**Adjustment of biaxial strain in the (100) plane to reach a set in-plane stress for MgGeP2 (I-42d)**

Calculations with PBEsol in the unnamed plane-wave code were used to find at which biaxial strain in the (100) plane the in-plane stress of MgGeP2 (I-42d) came to 1.90 GPa, within 0.20 GPa. The available settings were limited to -2, -1, +1 and +2 %, and no runs were made at other values.

The search began at +1 %, where the calculation gave 0.91 GPa. The result up to this point was too low. Because more stretching needs more tensile stress, the setting was changed to +2 %. This gave 1.77 GPa. This was within the tolerance, and the search ended.